Which of 11 crystals of space group C2/m has a Debye temperature of 870.3 K, to within 30.0 K? To answer this, the Debye temperature is calculated for one candidate at a time, with PET-OMat-S in UPET.

Earlier calculations give the volume per atom for every candidate, as set out in the following table.

| candidate | volume per atom (Å³) |
|---|---|
| Ti5C2N3 | 9.8 |
| HfPt2SnS8 | 22.2 |
| Sc4Ga3N7 | 10.9 |
| La2AlFeO6 | 11.8 |
| CaScGa8 | 19.9 |
| Zn2CdC3N6 | 11.9 |
| MnCoSb6 | 24.7 |
| Al5Cu3Ag2 | 15.5 |
| Ti5CN4 | 9.7 |
| MnFeB8 | 7.3 |
| ScIn7N8 | 12.9 |

Among crystals of space group C2/m, a larger volume per atom has mostly gone together with a lower Debye temperature in earlier results, and this is used to choose among the candidates.

For the first candidate, HfPt2SnS8, the Debye temperature comes out at 250.7 K. The result is below the target. We therefore move to a smaller volume per atom and take Sc4Ga3N7 (10.9 Å³), which gives 689.5 K. That is too low, so the next candidate is a crystal with a smaller volume per atom: MnFeB8, whose volume per atom is 7.3 Å³. It gives 1176.0 K. The last two results, taken on a straight line, point to a volume per atom of about 9.6 Å³. We therefore take Ti5CN4, whose volume per atom of 9.7 Å³ is nearest, and obtain 878.6 K. This crystal meets the requirement, and the search is complete.